For Al2AsP (P3m1), the share of P replaced by N is sought at which the mean nearest-neighbour distance equals 2.125 Å to within 0.020 Å. The runs were made in GPAW with r2SCAN. For this question, results can be obtained at 0, 33.3, 66.7 and 100 % only.

A first run was made at 100 %, giving 2.050 Å. The first run was made at an end of the available range, and the value obtained was too low. Only settings on one side therefore remain, and 33.3 % is used next. A value of 2.203 Å is obtained. A linear estimate from the last two runs places the target near 67 %. The closest available setting is 66.7 %, where 2.126 Å was obtained. The result lies within the tolerance of the target, and no further runs are made. In total, three runs were required.

The runs reported so far are collected in the following table, in the order in which they were made.

```
share replaced (%)  mean nearest-neighbour distance (Å)
100                                               2.050
33.3                                              2.203
66.7                                              2.126
```